Finding the share of Si replaced by As at which PdPt3Si4 (Pm) reaches a wanted distance to the site's neighbours

We look for the share of Si replaced by As at which PdPt3Si4 (Pm) has a distance to the site's neighbours of 2.628 Å (to within 0.005 Å), using PBE in VASP 6.6.1. Runs can be performed at 0, 6.25, 12.5 and 25 %, but not at any intermediate setting.

At 25 %, the first result is 2.728 Å. Starting from an extreme setting, the first result came out too high. This leaves the settings on one side only, and the next run, with 12.5 %, yields 2.710 Å. Not far enough yet. Continuing to 6.25 % gives 2.709 Å. The trend is right but the step was too short, so we run at 0 % and get 2.627 Å. That result meets the target of 2.628 Å within the tolerance, and we stop after four runs.